Which of 11 crystals of space group R3m has a minimum direct gap of 3.0 eV, within 0.1 eV? The minimum direct gap is calculated with r2SCAN in VASP for one candidate at a time. For each candidate the volume per atom is already known from earlier work of this kind and appears in the table that follows.

```
candidate    volume per atom (Å³)
Cd8Se5S3                     27.6
Al4CdAs4S                    23.3
Al5SbAs2P2                   23.1
ScBN2                        10.1
CaSnO3                       13.1
SnPbO2                       18.2
Al5As2P2N                    19.2
ZrHf2Ti2O10                  10.2
NaBrO3                       15.7
Ga7As6P                      22.4
Sn2AsP                       33.1
```

For crystals of space group R3m, previous results indicate that the minimum direct gap is mostly smaller where the volume per atom is larger. The search uses this to select candidates.

1. The first candidate is Ga7As6P, whose minimum direct gap comes out as 1.1 eV.
2. The value falls short of the target, so the search moves to a smaller volume per atom, taking ScBN2 (10.1 Å³). Its result is 3.0 eV.

This crystal meets the target, and the search ends after two runs.